The aim is to find the thickness of a film with (11-20) faces at which LiGaS2 (P3m1) has an electron affinity of 4.581 eV, to within 0.060 eV. Runs are made with LDA in SIESTA. The crystal structures were relaxed beforehand with PBEsol, a different method from the one used for these values. The calculations are limited to 3.8, 7.6, 11.4 and 15.2 Å, and no other settings are possible.

A first calculation at 7.6 Å gives 4.189 eV.

This is too low, and one run does not show which way to go, so a second run is made at 15.2 Å. It gives 4.557 eV.

The result falls within the tolerance. No further runs are needed.